The aim is to find the biaxial strain in the (0001) plane at which the minimum direct gap of HfNCl (R-3m) reaches 4.174 eV, within 0.010 eV. This is determined by a series of PBEsol0 calculations in the unnamed plane-wave code. All structures were first relaxed using PBE+D3(BJ), and the present calculations were performed on these relaxed structures. Calculations are available only at the following settings: 0, +0.8, +1.6 and +2.4 %.

A first calculation is made at +0.8 % and returns 4.306 eV. As the result exceeds the target and its dependence on the setting is not yet known, a second point is taken at 0 %, which gives 4.385 eV. Drawing a straight line through the two most recent points, one expects the target at roughly +2.14 %. The run at +2.4 %, the nearest available setting, gives 4.168 eV. This value satisfies the tolerance, and the search therefore ends.